Which pressure puts the change in volume per atom of Ru (hcp) at -1.1 %, allowing 0.1 % either way? Runs with PBEsol in VASP provide the answer. Runs were possible at a fixed set of values, namely 2, 4, 6 and 8 GPa.

At 8 GPa, the first calculation yields -2.1 %. The first result, from an end of the range, was too low. All remaining settings lie on one side of it. The next choice is 6 GPa. That run returns -1.6 %. Following a straight line through the last two points leads to about 4.0 GPa. The nearest setting on offer is 4 GPa, and it yields -1.1 %. This result is close enough to the target of -1.1 %. The search is over after three runs.